Target for this search: a density of 12.6 g/cm³, within 0.4 g/cm³, among 13 crystals that contain tantalum. Candidates are calculated in turn with PBEsol in Quantum ESPRESSO.

The table gives the known mean atomic mass of every candidate.

```
candidate             structure  mean atomic mass (u)
KTaO3          cubic perovskite                    54
TiTaSi3Ge                  C222                    64
Ta2NbN3                      P3                    83
Ta2VC3                     Immm                    75
ZrTa2C3                  I4/mmm                    82
TaIrSn             half-Heusler                   164
TaNbP2O10                  P4mm                    35
KTaS3                       R3m                    63
Rb3TaO8                   I-42m                    47
TaN                      I4_1md                    97
La3YTa2Nb2O16                C2                    55
TaTl3Se4                  I-43m                   139
ScTaO4                   Cmc2_1                    48
```

In earlier results for crystals that contain tantalum, mean atomic mass and density mostly rise together: a higher mean atomic mass goes with a higher density. This guides the choice. A first calculation on Ta2VC3 yields 12.1 g/cm³. Since the result is too low, ZrTa2C3 is chosen next for its higher mean atomic mass of 82 u, and it gives 11.8 g/cm³. The result for ZrTa2C3 moved away from the target, against the rule of thumb, so mean atomic mass is not all that counts. The search goes on. Since the result is too low, Ta2NbN3 is chosen next for its higher mean atomic mass of 83 u, and it gives 12.3 g/cm³. This crystal is the one that was looked for, and the search ends here.